This section asks which of 16 crystals that contain aluminium reaches a shear modulus of 28.28 GPa, to within 4.00 GPa. Candidates are calculated one by one with SevenNet-0 in SevenNet. Earlier calculations give the formation energy of every candidate. These values are collected in the table below.

| candidate | structure | formation energy (eV/atom) |
|---|---|---|
| AlIn3Bi2P2 | P1 | -0.08 |
| AlRhMo | Pmmm | 0.03 |
| BaZrAl2O6 | P4/mmm | -2.87 |
| CaLaTiAlO6 | F-43m | -3.23 |
| Al2PBr | Pmn2_1 | -0.42 |
| AlGa5As6 | Cm | -0.38 |
| TiNb2Al5Co4 | Pm | -0.39 |
| EuAlGa3 | I4mm | -0.43 |
| LaY5Al2O12 | Cm | -3.44 |
| Al2WMo3 | P2/m | -0.08 |
| Nb6AlIn | Pm-3 | -0.07 |
| Mn4AlGaC2 | P-6m2 | -0.18 |
| Sc6AlInN8 | C2/m | -1.57 |
| Al4AgRhRu2 | R-3m | -0.64 |
| AlCuAg | P3m1 | -0.06 |
| ScAlN2 | R-3m | -1.54 |

Within crystals that contain aluminium, earlier results show a trend. Those whose formation energy is higher mostly have a shear modulus that is lower. This trend guides which candidate is taken next.

Sc6AlInN8 is calculated first. The result is 111.97 GPa. Since the result is too high, AlRhMo is chosen next for its higher formation energy of 0.03 eV/atom. It yields 26.73 GPa. With this result, the target of 28.28 GPa is met within the tolerance. The crystal sought has thus been found.